To identify a crystal with a band gap of 3.3 eV (tolerance 0.2 eV) among 15 crystals that contain nitrogen, r2SCAN+rVV10 calculations were run in the unnamed code for one candidate at a time.

Earlier calculations had given the volume per atom of every candidate. These values are collected in the following table.

```
candidate,structure,volume per atom (Å³)
BN,R3m,8.8
Ta2N,P-3m1,13.3
GaAl3N4,P4/mmm,8.5
AlN,zinc blende,10.4
GaN,Cmcm,11.1
GaN,zinc blende,11.3
Al2GaN3,Imm2,10.7
BN,wurtzite,5.9
ZrN,rock salt,12.0
AlN,P6_3/mmc,9.7
TaN,P-62m,11.3
AlN,rock salt,8.2
GaN,wurtzite,11.3
AlN,Cmcm,10.3
BN,zinc blende,5.9
```

Among crystals that contain nitrogen, earlier results showed that the band gap was mostly smaller where the volume per atom was larger, and candidates were chosen accordingly. Starting with Ta2N, we obtained 0.0 eV. As the last result was too low, the search moved to a smaller volume per atom and took AlN (P6_3/mmc) (9.7 Å³), giving 4.0 eV. From the last two results, a straight line indicated a volume per atom of about 10.3 Å³. Of the crystals not yet calculated, AlN (Cmcm) (10.3 Å³) was closest and gave 3.4 eV. This crystal was therefore the one sought, and the search ended.